# Finding a target maximum zone-centre phonon frequency without LO shift among crystals that contain indium

Among 11 crystals that contain indium, I searched for one with a maximum zone-centre phonon frequency without LO shift within 4.0 cm⁻¹ of 408.4 cm⁻¹, calculating the candidates one at a time with GFN1-xTB in tblite. The following table shows, for every candidate, the volume per atom known from earlier calculations.

```json
[
  {"candidate": "Ga5InP6 (Cm)", "volume per atom (Å³)": 22.91},
  {"candidate": "Al5In2P7 (R3m)", "volume per atom (Å³)": 22.86},
  {"candidate": "Ga2In3AsN6 (P3m1)", "volume per atom (Å³)": 15.13},
  {"candidate": "Al3In2AsP4 (R3m)", "volume per atom (Å³)": 23.36},
  {"candidate": "In6As5P (P3m1)", "volume per atom (Å³)": 27.81},
  {"candidate": "Al3In3AsP5 (Pmm2)", "volume per atom (Å³)": 23.72},
  {"candidate": "AlGa2In2P5 (I-4m2)", "volume per atom (Å³)": 23.54},
  {"candidate": "In4As3P (Pmm2)", "volume per atom (Å³)": 27.68},
  {"candidate": "In5As4N (I-4m2)", "volume per atom (Å³)": 25.10},
  {"candidate": "In4SbAsP2 (P-4m2)", "volume per atom (Å³)": 28.65},
  {"candidate": "In7Sb2P5 (R3m)", "volume per atom (Å³)": 28.50}
]
```

For crystals that contain indium, earlier results indicate that a larger volume per atom mostly goes with a smaller value of maximum zone-centre phonon frequency without LO shift, and I chose the candidates with this in mind. A first run for AlGa2In2P5 gives 388.8 cm⁻¹. That is too low, so I turned next to a crystal with a smaller volume per atom: Al5In2P7, whose volume per atom is 22.86 Å³. It gives 407.5 cm⁻¹. So this is the crystal that the search was meant to find, reached after two runs.